Among 13 crystals that contain silicon, which has a density of 12.21 g/cm³? We accept a deviation of 0.20 g/cm³. The density comes from LDA calculations in GPAW 26.7.0, one candidate at a time. We already have the mean atomic mass for all candidates. The table lists it.

```
candidate,structure,mean atomic mass (u)
ZrTiW2Si4,Pmm2,77
Hf4TiSi2SnO16,P-4m2,50
Co3NiSi8,I4/mmm,38
TaSi2,P6_222,79
NbSiC2,P6_3mc,36
Si3Ge5,P-43m,56
TiVSi4,Amm2,35
Mg3SiTe,Pmmm,46
PdIr3Si3Ge,Pm,105
TaNiSi,half-Heusler,89
SiGeSn2O8,Immm,39
CoRuSi2,P4/mmm,54
SiGeO4,Cmmm,27
```

Earlier results for crystals that contain silicon link the two properties: a higher mean atomic mass usually means a higher density. We use this to choose.

ZrTiW2Si4 is tried first. Its density is 8.52 g/cm³. The result falls short of the target, so a higher mean atomic mass is needed. PdIr3Si3Ge has 105 u and gives 12.20 g/cm³. The search succeeds with PdIr3Si3Ge, at 12.20 g/cm³, after two runs.